The aim is to find the biaxial strain in the (0001) plane giving Al2AsP (R3m) a minimum direct gap of 1.776 eV, accurate to 0.030 eV. Each run is a PBEsol calculation in Quantum ESPRESSO. The set of possible runs is fixed: 0, +1, +2 and +3 %.

A first calculation at +1 % yields 2.018 eV. The value is too high, but one run alone does not tell us which way to move. A second run at +2 % gives 1.787 eV. That is close enough to the target of 1.776 eV, and the search stops after two runs.